The question here is at which share of As replaced by P the density of AlAs (rock salt) reaches 3.1 g/cm³, within 0.1 g/cm³. We answer it with LDA calculations in Quantum ESPRESSO 7.5. Runs can only be done at the following settings: 0, 25, 50, 75 and 100 %.

At 0 %, the first calculation gives 4.8 g/cm³. With the first run at one end of the range and its value too high, the remaining choices all lie on one side. Running 50 % gives 4.0 g/cm³. The step helped but did not get us there, so we push on to 75 %, which gives 3.5 g/cm³. From a straight line through the last two points, the target should be at roughly 95 %. At 100 %, the nearest setting, we get 3.1 g/cm³. With that, the result is inside the tolerance and no further runs are needed.